Finding the biaxial strain in the (001) plane at which CaMgZn4As4 (P2/m) reaches a target volume per atom

The task is to find the biaxial strain in the (001) plane at which CaMgZn4As4 (P2/m) has a volume per atom of 18.684 Å³, to within 0.050 Å³. Each run uses PET-OMAD-S in UPET 0.3.1. Runs can only be done at -3.6, -2.4, -1.2 and 0 %. Nothing in between is available.

Starting at 0 %, the calculation returns 19.574 Å³. So far the result is too high. It is known that stretching a crystal usually gives it more volume. This points to -1.2 % as the next setting, and it gives 19.253 Å³. A straight line through the two latest runs crosses the target at about -3.3 %. The run at -3.6 %, nearest to this, gives 18.651 Å³. The run at -3.6 % gives 18.651 Å³, which meets the target, after three runs in total.